The formation energy of CsPbCl3 (cubic perovskite) should come to -1.7057 eV/atom, within 0.0080 eV/atom. The share of Cl replaced by Br that achieves this is sought with r2SCAN in GPAW 26.7.0. At 0, 33.3, 66.7 and 100 % a run is possible, and at no other setting.

The first run, at 0 %, gives -1.7652 eV/atom. Run one took an extreme setting and fell short. Settings on one side are all that is left. Trying 33.3 % gives -1.7068 eV/atom. This lies within the tolerance. Done in two runs.